We look for the volume per atom that gives BN (rock salt) a pressure of −18.1 GPa, within 4.0 GPa. Each run is an r2SCAN calculation in VASP 6.6.1. You can run the calculation at 4.647, 5.161, 5.481 and 5.641 Å³, but at no other setting.

At 5.161 Å³, the first run gives 13.4 GPa. So far the result is too high. We use a known fact here: a smaller volume means a higher pressure. This points to 5.481 Å³, which gives −10.7 GPa. A straight line through the last two runs reaches the target at about 5.58 Å³. The nearest available setting is 5.641 Å³. It gives −20.4 GPa. This is within the tolerance, so the search ends.

The next table shows every run described above, in order.

```
volume per atom (Å³)  pressure (GPa)
5.161                           13.4
5.481                          −10.7
5.641                          −20.4
```